Progress on finding the biaxial strain in the (001) plane that gives LaTaO4 (Pbca) the wanted strain normal to the plane

The question for this part of the work was at what biaxial strain in the (001) plane the strain normal to the plane of LaTaO4 (Pbca) comes to −1.18 %, within 0.30 %. We answered it with r2SCAN calculations in the unnamed plane-wave code. The calculations could only be carried out at -2.4, -1.2, +1.2 and +2.4 %, so the answer has to be read from these settings.

The first run, at −1.2 %, gave 1.43 %.
Since a crystal that is stretched in a plane usually gets thinner across it, and the value found so far was too high, the search shifted to +1.2 %, where the result was −1.33 %.
The result matches the target of −1.18 % within the tolerance, and with two runs made the search was finished.
By interpolation between the runs, exactly −1.18 % corresponds to a setting of about +1.07 %.